Sequential PET-OMat-S calculations in UPET are used to identify, among 11 crystals that contain iron, a crystal with a Debye temperature of 415.80 K within 6.00 K. For each candidate, the volume per atom is available from earlier calculations and is given in the table below.

| candidate | structure | volume per atom (Å³) |
|---|---|---|
| FeNiB | Ima2 | 8.9 |
| MnFe7CoNi5 | P4mm | 11.1 |
| FeCoPd2 | Pmmm | 13.6 |
| Fe2PtRu | P4/mmm | 13.2 |
| HfZnFe2O6 | R3 | 11.2 |
| MnFe2PdPt2 | P4/mmm | 14.3 |
| Fe2Co3Cu3 | P-4m2 | 11.4 |
| FeNi2Au | Pmma | 13.0 |
| FeCo | CsCl type | 11.5 |
| Fe6CoGe | P4/mmm | 11.7 |
| Lu2Fe3NiB4C2 | C222 | 10.7 |

Previous results for crystals that contain iron establish a tendency for the Debye temperature to be lower where the volume per atom is larger. The search makes use of this.

The search starts with HfZnFe2O6: 471.51 K. Since the result is too high, the next candidate has a larger volume per atom. FeNi2Au, with 13.0 Å³, gives 307.98 K. The last two points, taken as linear, give a volume per atom of about 11.8 Å³ for the target. The nearest remaining candidate, Fe6CoGe with 11.7 Å³, gives 414.64 K. The crystal therefore matches the target of 415.80 K within tolerance, after three runs.